The task was to find which of 13 crystals of three elements had a Fermi velocity of 2.907 ×10⁵ m/s, within 0.300 ×10⁵ m/s. The Fermi velocity was calculated with AM05 in SIESTA 5.4.2 for one candidate at a time. For the geometry, structures that had previously been relaxed with r2SCAN were used. Before the search began, the mean atomic mass of each candidate was known. It is given below.

| candidate | structure | mean atomic mass (u) |
|---|---|---|
| SrCuO2 | P4/mmm | 46 |
| AuPd2Sn | Heusler | 132 |
| HfMoN2 | P-6m2 | 76 |
| AgPd2Sn | Heusler | 110 |
| MnAg2Sn | Heusler | 97 |
| MnPt2Sn | Heusler | 141 |
| FePdO2 | R-3m | 49 |
| VGaS2 | R-3m | 46 |
| MnPdO2 | R-3m | 48 |
| VGaSe2 | R-3m | 70 |
| LiPd2Sn | Heusler | 85 |
| CoPdO2 | R-3m | 49 |
| VGaO2 | R-3m | 38 |

Among crystals of three elements, a higher mean atomic mass had mostly come with a higher Fermi velocity in earlier results, so this trend was followed when picking candidates.

The first candidate was SrCuO2, with a calculated Fermi velocity of 6.478 ×10⁵ m/s.

The value was too high. The next candidate therefore had a lower mean atomic mass: VGaO2, with 38 u, which gave 3.030 ×10⁵ m/s.

The result was within the tolerance, so this crystal was the one looked for.